This entry documents a search among 10 crystals of four elements for a minimum direct gap of 2.067 eV (tolerance 0.080 eV), evaluating candidates individually with revPBE in FLEUR. The geometries used here were obtained from an earlier relaxation with PBE.

For every candidate, the mean atomic mass is available in advance, as shown here.

| candidate | structure | mean atomic mass (u) |
|---|---|---|
| TiTl2CdTe4 | I-42m | 134.93 |
| TaAlPb2O6 | P4/mmm | 71.83 |
| Mg6ZnCdO8 | C2/m | 28.23 |
| Li2TaNbO6 | P4/m | 38.37 |
| TaInSn2O6 | P4/mmm | 62.92 |
| BaMoGeO6 | P312 | 44.66 |
| Tl2CdGeTe4 | I-42m | 138.03 |
| SrMoGeO6 | P312 | 39.13 |
| CaMoGeO6 | P312 | 33.85 |
| AlGaSbAs | Pmm2 | 73.35 |

Earlier results for crystals of four elements show that those with a higher mean atomic mass mostly have a smaller minimum direct gap. This guides the choice of the next candidate. Calculated first, Mg6ZnCdO8 has a minimum direct gap of 2.683 eV. To bring the result down, a crystal with a higher mean atomic mass is chosen, namely TaInSn2O6 at 62.92 u, and it yields 1.843 eV. A linear estimate from the last two results places the target near a mean atomic mass of 53.67 u. The closest remaining candidate is BaMoGeO6, at 44.66 u, which yields 1.721 eV. Contrary to the tendency assumed, BaMoGeO6 gives a result further from the target. Other factors besides the mean atomic mass evidently play a part. Since the result is below target, CaMoGeO6 is chosen for its lower mean atomic mass of 33.85 u. It gives 2.128 eV. The result is close enough to 2.067 eV, so this is the crystal that was looked for. The search took four runs.